# Finding the biaxial strain in the (010) plane at which BN (Fmm2) reaches a target density

The aim is the biaxial strain in the (010) plane that brings the density of BN (Fmm2) to 2.253 g/cm³, within 0.006 g/cm³. Calculations with GFN1-xTB in tblite answer this. The accessible settings are limited to -1.5, -0.75, 0, +0.75 and +1.5 %.

The first run, at 0 %, gives 2.219 g/cm³. The result is too low. It is known that stretching a crystal usually lowers its density, which points to -0.75 %. The run at -0.75 % gives 2.252 g/cm³. This meets the target within tolerance, which ends the search.